# Which strain along [001] under uniaxial stress gives Hf2TiN3 (C2/m) the density we want?

For Hf2TiN3 (C2/m), which strain along [001] under uniaxial stress gives a density of 11.53 g/cm³, within 0.01 g/cm³? I find out by running PET-OMAD-S calculations in UPET. I can only run the calculations at -3, -2, -1 and 0 %, so the answer must be picked from these settings.

I start at -1 % and get 11.56 g/cm³. With the value too high, I look at what we know: stretching a crystal usually lowers its density. This points me to 0 %, and that run gives 11.51 g/cm³. I have to stop without a setting that fits. -1 % and 0 % sit next to each other and bracket 11.53 g/cm³, but each result is outside the tolerance. Of the two, 0 % comes closest at 11.51 g/cm³. On a straight line between them, the target would be met at about -0.4 %.